This example shows how to search 13 crystals that contain hafnium for a mean nearest-neighbour distance of 1.99 Å, to within 0.03 Å, by calculating the mean nearest-neighbour distance of one candidate at a time with PBEsol in VASP. Before we start, here is the mean atomic mass of each candidate, which is known in advance.

| candidate | structure | mean atomic mass (u) |
|---|---|---|
| Hf3Ta3C4 | P3m1 | 112.64 |
| ZrHfNb2W2 | Imm2 | 137.20 |
| HfTi3N4 | C2/m | 47.26 |
| ZrHfTiSe6 | P3m1 | 87.93 |
| Sr2ZrHfO6 | P4/mcc | 54.09 |
| HfV2B6 | R-3m | 38.36 |
| Hf2TaC3 | I4/mmm | 95.66 |
| Sr3Hf2O7 | I4/mmm | 60.99 |
| Hf3Co3SiGe2 | P-62m | 98.40 |
| HfTi2GeO8 | P3 | 39.57 |
| HfTa2Nb3C6 | Cm | 74.26 |
| Hf2TiNbO8 | P-4m2 | 52.15 |
| HfV7N8 | P2/m | 40.45 |

Among crystals that contain hafnium, a higher mean atomic mass has mostly gone with a larger mean nearest-neighbour distance in earlier results, and this helps us decide what to try next.

Our first calculation is for Sr3Hf2O7, and it gives 2.18 Å. That is too high, so we pick a crystal with a lower mean atomic mass: HfV7N8, whose mean atomic mass is 40.45 u. It gives 2.01 Å. The result is near enough to 1.99 Å, and this crystal is the one we wanted.